# Screening crystals of space group P2/m for a particular formation energy

Here, 12 crystals of space group P2/m are candidates for a formation energy of -2.38 eV/atom, with a tolerance of 0.09 eV/atom. Their formation energies are calculated singly with PBE+D3, run in CP2K 2026.2, until one fits. Previous calculations have established the volume per atom of all the candidates, which are summarised in the table below.

```
candidate,volume per atom (Å³)
Al5Hg,17.377
Ca4SnPbO8,13.803
Al5Cd,17.186
LiGaSeS,17.788
Si3GeO8,8.386
Si2GeSnO8,9.479
GeSn3Se8,26.014
LiGaH4O4,7.829
MgAl5,16.839
NaGaH4O4,9.163
GeSn3S8,22.473
GaAgH4O4,9.416
```

Among crystals of space group P2/m, previous calculations indicate that a larger volume per atom usually goes with a higher formation energy. This trend informs which candidate to examine next.

The search starts with Si2GeSnO8, which gives -2.01 eV/atom. With the value above the target, Si3GeO8 is chosen for its smaller volume per atom of 8.386 Å³. Its result is -2.37 eV/atom. This crystal fulfils the requirement, and no further candidates need to be examined.